### Tuning the density of Nb8C5N (Cmmm) by biaxial strain in the (010) plane

At which biaxial strain in the (010) plane does the density of Nb8C5N (Cmmm) come to 8.09 g/cm³, within 0.01 g/cm³? We answer this with LDA calculations in Quantum ESPRESSO. Runs are available at -1.5, -1, -0.5 and 0 % and at no other setting.

At -1.5 %, the first calculation yields 8.21 g/cm³.

It is known that stretching a crystal usually lowers its density. As the present result is too high, the search continues with -0.5 % and finds 8.09 g/cm³. This meets the target: at -0.5 %, the value is 8.09 g/cm³, after two runs in total.